The task is to find a pressure for GaBP2 (P-4m2). At that pressure, the mean nearest-neighbour distance should be 2.0958 Å, within 0.0010 Å. Calculations with PBE in ABINIT answer this. The settings at which a calculation may be performed are restricted to 0, 1.5, 3 and 4.5 GPa.

The first result is 2.1235 Å. It comes from the run at 0 GPa.

So far the result was too high. It is known that pressure usually brings the atoms closer together. That pointed to 1.5 GPa as the next setting. The run gave 2.1138 Å.

The last two runs give a straight line. That line hits the target at roughly 4.3 GPa. So the next run is at 4.5 GPa. It yields 2.0958 Å.

The value is close enough to the target. No further runs are needed.